**Strain along [0001] under uniaxial stress needed for a chosen transverse strain in CdPbTeSe (R3m)**

Which strain along [0001] under uniaxial stress brings the transverse strain of CdPbTeSe (R3m) to 0.26 % within 0.06 %? Runs with revTPSS in VASP answer this. The search is limited to -1.6, -0.8, +0.8 and +1.6 %. Runs at other settings are not possible.

The first run, at −1.6 %, gives 0.58 %.

The value so far is too high. Since a crystal that is stretched in one direction usually shrinks across it, the next setting is −0.8 %. It gives 0.29 %.

The value is close enough. The search ends after two runs.